Finding the pressure that gives Cu2O (Pn-3m) the wanted lattice parameter a

I want to know at which pressure the lattice parameter a of Cu2O (Pn-3m) comes to 4.1020 Å, within 0.0080 Å. To find out, I run PBEsol calculations in Quantum ESPRESSO. For this question, I am limited to 0, 5, 10, 15 and 20 GPa.

A run at 0 GPa comes first, and it yields 4.2248 Å. My result is too high at this point. Since pressure usually shortens the lattice parameters, the next setting should be 5 GPa. It gives 4.1742 Å. If I draw a straight line through the last two results, it meets the target near 12.1 GPa. I run the closest available setting, 10 GPa, and obtain 4.1360 Å. From the last two runs, a straight line suggests about 14.5 GPa. I take 15 GPa, the nearest available setting, which gives 4.0975 Å. This is within the tolerance, so the search ends here.